This search seeks the strain along [001] under uniaxial stress for which SrZrO3 (I4/mcm) has a uniaxial stress of 3.5 GPa, with a tolerance of 0.4 GPa. Each run is a PBE calculation performed in VASP 6.6.1. Calculations are available only at the following settings: -1.6, -0.8, +0.8 and +1.6 %.

A first calculation is made at -1.6 % and returns -4.9 GPa.

So far the value is too low. It is known that more stretching needs more tensile stress. The search therefore moves to +0.8 %, and the result is 2.2 GPa.

A linear estimate from the last two runs places the target near +1.24 %. The closest setting available is +1.6 %, which yields 4.2 GPa.

The adjacent settings +0.8 % and +1.6 % enclose the target of 3.5 GPa between their results, and no further setting lies between them. Neither result is within the tolerance. The closest result is that of +1.6 %, 4.2 GPa, and a straight line between the two reaches the target near +1.32 %.

For reference, all runs discussed so far are collected below, in chronological order.

| strain (%) | uniaxial stress (GPa) |
|---|---|
| -1.6 | -4.9 |
| 0.8 | 2.2 |
| 1.6 | 4.2 |